We search for the pressure that brings the maximum zone-centre phonon frequency without LO shift of TaAlRu2 (Heusler) to 327 cm⁻¹, with a tolerance of 2 cm⁻¹. Each run uses PBE in Quantum ESPRESSO 7.5. The calculations can be set up for the following settings and no others: 0, 5, 10 and 15 GPa.

The search begins at 0 GPa, with a result of 295 cm⁻¹. The first result, taken at an end of the range, was too low. This leaves only one direction open. Running with 10 GPa gives 317 cm⁻¹. The last two runs define a line that meets the target near 14.5 GPa. Running at 15 GPa, the nearest setting, gives 327 cm⁻¹. This meets the target of 327 cm⁻¹ within the tolerance, and the search stops.